For 10 crystals of three elements, the task is to find one whose effective hole mass equals 3.6 mₑ within 0.1 mₑ, by calculating the effective hole mass of single candidates in GPAW 26.7.0 with r2SCAN.

The following values of minimum direct gap were taken from earlier calculations on the candidates.

| candidate | structure | minimum direct gap (eV) |
|---|---|---|
| GaInO3 | P6_3/mmc | 2.33 |
| CsMnI3 | P6_3/mmc | 2.84 |
| NaAgBr2 | P3m1 | 2.32 |
| Ba2Bi2O5 | P2_1/c | 2.37 |
| Ag3SI | R3 | 1.40 |
| CdZnS2 | P-4m2 | 1.92 |
| SiSn3C4 | P-43m | 2.03 |
| Cu4I3Cl | P-43m | 1.30 |
| SiSn3O8 | P2/m | 2.25 |
| GeSnO4 | I-4 | 3.74 |

In earlier results for crystals of three elements, the minimum direct gap and the effective hole mass mostly rise together: a larger minimum direct gap goes with a larger effective hole mass. This trend is used in selecting the next candidate. Ba2Bi2O5 was calculated first and yielded 1.4 mₑ. To bring the value up, the next pick had a larger minimum direct gap. It was GeSnO4, whose minimum direct gap was 3.74 eV, and the result was 3.6 mₑ. The target of 3.6 mₑ is thereby met within the tolerance, and this crystal is identified as the one sought.